# Search for the strain along [110] under uniaxial stress at which Nb3Pt (Pm-3n) reaches a target density

Which strain along [110] under uniaxial stress gives Nb3Pt (Pm-3n) a density of 11.265 g/cm³, within 0.008 g/cm³? This is determined with PET-OMat-S in UPET. The settings open to calculation are -2, -1, 0, +1 and +2 %, and no others.

The search starts at 0 %, with a result of 11.192 g/cm³. The current value is too low. It is known that stretching a crystal usually lowers its density. The next setting is therefore -2 %, giving 11.266 g/cm³. This is within the tolerance. The search is complete after two runs.